I sought the biaxial strain in the (010) plane at which the density of Sc3Al4GaN8 (Cm) reaches 3.76 g/cm³ within 0.01 g/cm³, using MACE-MPA-0+D3(BJ) calculations in MACE. Calculations can be carried out only at the following settings: -2, -1, 0, +1 and +2 %.

I began at 0 % and obtained 3.72 g/cm³.

It is known that stretching a crystal usually lowers its density. As my value so far was too low, I moved to -1 %, where the calculation gave 3.76 g/cm³. This lies within the tolerance around the target of 3.76 g/cm³, so I ended the search after two runs.